The aim is to find, among 12 films with (100) faces that contain carbon, one with a surface energy of 1.164 J/m², within 0.100 J/m². We calculate the surface energy for one candidate at a time with PBE in VASP.

From earlier calculations, the candidates have the following values of mean nearest-neighbour distance:

| candidate | crystal structure | film | mean nearest-neighbour distance (Å) |
|---|---|---|---|
| NaLiC2(100) | Imm2 | 6.1 Å | 1.8138 |
| CO2(100) | P4_12_12 | 4.1 Å | 1.2499 |
| Ti4CN(100) | Cmmm | 10.6 Å | 2.0753 |
| Al2CO(100) | Ima2 | 7.9 Å | 1.8844 |
| Na4ZrCO6(100) | C2 | 14.0 Å | 1.8256 |
| LaNi2B2C(100) | I4/mmm | 7.6 Å | 1.8691 |
| Zr4Hf2C3N3(100) | C2/m | 14.7 Å | 2.2287 |
| TiMoC(100) | I-4m2 | 8.5 Å | 2.0463 |
| Si3Pb2C5(100) | C2 | 7.5 Å | 1.8845 |
| Ti3VCN(100) | Imm2 | 8.1 Å | 2.0080 |
| ZrTa5C6(100) | C2/m | 9.6 Å | 2.1823 |
| Si2CN4(100) | Aea2 | 5.5 Å | 1.4676 |

For films with (100) faces that contain carbon, earlier results point to a rule: a larger mean nearest-neighbour distance usually means a higher surface energy. That guides the choice of candidates.

1. The search begins with Zr4Hf2C3N3(100), at 3.046 J/m².
2. The result is above the target, so the next candidate should have a smaller mean nearest-neighbour distance. Na4ZrCO6(100), with 1.8256 Å, comes out at 0.458 J/m².
3. Going by a linear estimate through the last two results, the target needs a mean nearest-neighbour distance of about 1.9356 Å. Next is Si3Pb2C5(100), closest at 1.8845 Å, which gives 1.197 J/m².

That matches the target of 1.164 J/m², so the search ends here.